# A search through crystals that contain antimony for a specific elastic constant C11

We have 12 crystals that contain antimony and want the one whose elastic constant C11 is 90.3 GPa, give or take 6.0 GPa. Each candidate is calculated separately with PBE in VASP 6.6.1. For each candidate, the mean nearest-neighbour distance is known from earlier work. The table lists them.

| candidate | mean nearest-neighbour distance (Å) |
|---|---|
| Al4Sb2AsP (P-42m) | 2.5086 |
| In5SbAsP3 (R3m) | 2.6239 |
| B3SbAsP (P3m1) | 2.0496 |
| KSbO3 (R-3) | 2.1460 |
| K2Pb2SbP (P3m1) | 3.0633 |
| AlGa3InSb5 (R3m) | 2.7075 |
| Al4SbAsP2 (P-42m) | 2.4577 |
| In4SbP3 (P-43m) | 2.6358 |
| Al2GaInSb4 (P-4m2) | 2.7222 |
| Al3GaSb2P2 (P-4m2) | 2.5119 |
| B4Sb2AsP (P-42m) | 2.0957 |
| In2SbAs (P3m1) | 2.7342 |

Looking at earlier results for crystals that contain antimony, the ones with a larger mean nearest-neighbour distance mostly show a lower elastic constant C11, so the mean nearest-neighbour distance serves as a guide in the choice. The first candidate is KSbO3, and its elastic constant C11 comes out at 162.3 GPa. That is too high, so the next candidate should have a larger mean nearest-neighbour distance: Al4Sb2AsP, with 2.5086 Å. It gives 92.6 GPa. So this crystal is the one, found after two runs.